**The volume per atom of SiO2 (Pccn) as a function of the biaxial strain in the (100) plane**

This section asks which biaxial strain in the (100) plane gives SiO2 (Pccn) a volume per atom of 13.927 Å³, within 0.030 Å³. Each run is a Vashishta calculation in LAMMPS. Runs can be carried out at 0, +1, +2 and +3 % but not in between or beyond these settings.

A first calculation at 0 % yields 13.541 Å³. So far the value is too low. Since stretching a crystal usually gives it more volume, the next run moves to the side that this points to, with +1 %, and gives 13.732 Å³. A straight line through the last two runs reaches the target at about +2.0 %. The nearest available setting is +2 %, which gives 13.933 Å³. This meets the tolerance, and the search ends here, having taken three runs in total.